The aim here is to find the share of Tc replaced by Co at which the lattice parameter a of Tc (hcp) reaches 2.48 Å, within 0.01 Å. Calculations with PBE in VASP provide the answer. Runs are available at 0, 25, 50, 75 and 100 % and at no other settings.

Starting at 50 %, the calculation returns 2.62 Å. This result is above the target, and one run alone cannot show which way the setting should move, so the next run is made at 100 %, giving 2.49 Å. The result sits close enough to the target to count as a hit, and the search finishes after two runs.